Goal: find the pressure that brings the minimum direct gap of LaAl2BiO6 (P4_2/mcm) to 3.186 eV, give or take 0.010 eV. Method: PBEsol, code: the unnamed code. Runs are possible only at 0, 4, 8, 12 and 16 GPa.

Our first setting is 0 GPa. It gives 2.952 eV. With the first run at an end of the range and its value too low, there is just one side left to search. Next in line is 8 GPa, giving 3.075 eV. Drawing a straight line through the last two points puts the target near 15.2 GPa. So we go to 16 GPa, which gives 3.187 eV. This is within the tolerance, and the search is complete after three runs.

To keep the record complete, every run described above appears in the table below, earliest first.

| pressure (GPa) | minimum direct gap (eV) |
|---|---|
| 0 | 2.952 |
| 8 | 3.075 |
| 16 | 3.187 |